**The biaxial strain in the (111) plane at which Mg2OsH6 (Fm-3m) reaches the wanted band gap**

For Mg2OsH6 (Fm-3m), we want a band gap of 3.69 eV (within 0.01 eV) and ask which biaxial strain in the (111) plane gives it. Calculations with r2SCAN in Quantum ESPRESSO 7.5 were used to find out. The geometries were relaxed first, using PBEsol, and then kept fixed for these calculations. Our choice was restricted to the settings we could actually run, which were -1.5, 0, +1.5 and +3 %.

At +1.5 %, the result is 3.73 eV. This is too high, and one run cannot tell us which way to go, so we tried −1.5 % next. It gives 3.79 eV. The linear estimate from the last two runs is about +3.5 %. We used +3 %, the nearest available setting, which gives 3.68 eV. We stopped here, since this result is within the tolerance. In total the search took three runs.

Here are all of the runs from this section, listed in the order they were carried out.

| strain (%) | band gap (eV) |
|---|---|
| 1.5 | 3.73 |
| −1.5 | 3.79 |
| 3 | 3.68 |